A crystal with a target formation energy from a set of crystals that contain ruthenium

The aim is to find which of 11 crystals that contain ruthenium has a formation energy of -0.2713 eV/atom, within 0.0400 eV/atom. The formation energy is calculated with MACE-MPA-0 in MACE, one candidate at a time. Earlier calculations provide the mean nearest-neighbour distances below for the candidates.

\begin{tabular}{lr}
\hline
candidate & mean nearest-neighbour distance (Å) \\
\hline
Fe3Ni8Ru (C2/m) & 2.504 \\
NiCuRu (I4mm) & 2.538 \\
Co6NiRuSi16 (Fm-3m) & 2.334 \\
CoRu2 (CdI2 type) & 2.622 \\
Al4NiPtRu2 (P4/mmm) & 2.580 \\
RuS2 (rutile) & 2.318 \\
TaNbRu2O8 (Immm) & 2.018 \\
PdRuOs4 (Cmme) & 2.662 \\
CoRhRu (P3m1) & 2.583 \\
Co2NiRuSi8 (Pmm2) & 2.329 \\
NiPdRuSi6 (P3m1) & 2.400 \\
\hline
\end{tabular}

Earlier results for crystals that contain ruthenium show that those with a larger mean nearest-neighbour distance mostly have a higher formation energy, which guides the choice. We start with CoRhRu, which gives 0.1286 eV/atom. The result is too high. Next is Fe3Ni8Ru, whose mean nearest-neighbour distance is smaller (2.504 Å), giving -0.0275 eV/atom. By a straight line through the two latest results, the target lies near a mean nearest-neighbour distance of 2.381 Å. NiPdRuSi6, at 2.400 Å, is nearest and gives -0.2887 eV/atom. This is within tolerance of the target, -0.2713 eV/atom, so this crystal is the one sought. The search took three runs.